Goal: among 8 crystals of space group P3m1, find one whose band gap is 0.88 eV within 0.06 eV. Method: G0W0@LDA calculations in ABINIT 10.8.3, one candidate after another. The structures used here are not relaxed with the same method. They were relaxed earlier with PBEsol.

The following table shows each candidate with its known mean atomic mass.

| candidate | mean atomic mass (u) |
|---|---|
| MgHgTe2 | 120.0 |
| ScInN2 | 46.9 |
| B3SbAsP | 43.3 |
| Zn2TeSe | 84.3 |
| Ge2PbC3 | 64.7 |
| InAlSb2 | 96.3 |
| ScGaInN3 | 45.3 |
| BaZrS3 | 64.9 |

To decide which candidate to try, we use what is known about crystals of space group P3m1. Earlier results show that those with a higher mean atomic mass mostly have a smaller band gap. Starting with BaZrS3, we obtain 2.23 eV. This is too high, so the next candidate should have a higher mean atomic mass. We take InAlSb2, whose mean atomic mass is 96.3 u. It gives 0.86 eV. This crystal meets the target of 0.88 eV within the tolerance. The search ends here, after two runs.